# Selecting among crystals that contain lanthanum by formation energy

Among 11 crystals that contain lanthanum, one is to be found whose formation energy equals −1.00 eV/atom within a tolerance of 0.09 eV/atom. The candidates are calculated one after another, with PBEsol in VASP.

The table below lists the volume per atom of the candidates, taken from earlier calculations.

| candidate | volume per atom (Å³) |
|---|---|
| K2La2Si3CO12 (Pm) | 15.28 |
| La2AgSi3Ge3 (Amm2) | 20.97 |
| La2CdRh2 (P4/mbm) | 22.39 |
| La5Sb3 (P6_3/mcm) | 31.57 |
| La2ZrPbO6 (R32) | 17.01 |
| La2AsN (P4/nmm) | 24.05 |
| LaPtSn (P-62m) | 23.14 |
| La8Se3S3N4 (Pm) | 24.38 |
| La2NbZnO6 (P4/mmm) | 12.68 |
| LaZn (CsCl type) | 25.08 |
| La4Sb3P (Pm-3m) | 31.92 |

Earlier results for crystals that contain lanthanum show that those with a larger volume per atom mostly have a higher formation energy. This is used to guide the choice of the next candidate.

The first candidate is La2ZrPbO6, and its formation energy is found to be −2.73 eV/atom. Since the result falls short of the target, the next candidate should have a larger volume per atom. La5Sb3 is chosen (31.57 Å³), and −1.02 eV/atom is obtained. The crystal sought has thus been found, after two runs.